The search covers 9 crystals of space group P6_3/mcm, with a maximum zone-centre phonon frequency without LO shift of 401.1 cm⁻¹, within 6.0 cm⁻¹, as the aim. One candidate at a time is calculated with PET-OMat-S in UPET. The bulk modulus of each candidate, known from earlier calculations, is listed below.

\begin{tabular}{lr}
\hline
candidate & bulk modulus (GPa) \\
\hline
Nb5P6 & 115.58 \\
La5Pb3Br & 46.87 \\
Hf3Ti2Ge3 & 131.40 \\
Zr3W2Si3 & 169.03 \\
Hf3Ga3Mo2 & 142.26 \\
Ti2V3Ge3 & 138.28 \\
Nb5C6 & 235.17 \\
Mn5Ga3 & 75.52 \\
Ta5P6 & 102.68 \\
\hline
\end{tabular}

In crystals of space group P6_3/mcm, as earlier results show, the maximum zone-centre phonon frequency without LO shift mostly rises with the bulk modulus, being higher where the bulk modulus is higher, and the choice follows this. The search starts with Mn5Ga3, which gives 316.0 cm⁻¹. The result is too low, which points to a higher bulk modulus. The next candidate is therefore Nb5P6, with a bulk modulus of 115.58 GPa, and it gives 396.9 cm⁻¹. This crystal is therefore the one sought, found after two runs.